Which share of Si replaced by Sn gives Si (diamond) a Debye temperature of 641 K? A deviation of up to 20 K is accepted. The Debye temperature is calculated with PBE in VASP. Only 0, 37.5, 50, 75 and 100 % are open to calculation.

We start at 100 % and get 193 K.

The value from the first run is too low. That run used an extreme setting, so every remaining setting lies on one side. We try 50 % next and get 318 K.

The last step went the right way, but not far enough. We go further, to 37.5 %, and get 359 K.

The direction was right, the step too small. Next is 0 %, which gives 631 K.

This is within the tolerance. The search ends.